## Si7Ge8Sn (P-4m2): lattice parameter a as a function of pressure

This entry seeks the pressure at which Si7Ge8Sn (P-4m2) has a lattice parameter a of 3.92 Å. A deviation of 0.01 Å is accepted. The runs use PBE in CP2K 2026.2. Runs are available only at the following settings: 0, 2, 4 and 6 GPa.

The first run, at 0 GPa, gives 4.02 Å.
It is known that pressure usually shortens the lattice parameters. The value reached so far is too high. The next run therefore uses 4 GPa. Its result is 3.95 Å.
A linear estimate from the last two runs puts the target near 5.7 GPa. The run is made at 6 GPa, the closest setting. The result is 3.92 Å.
This lies within the tolerance, and the search ends.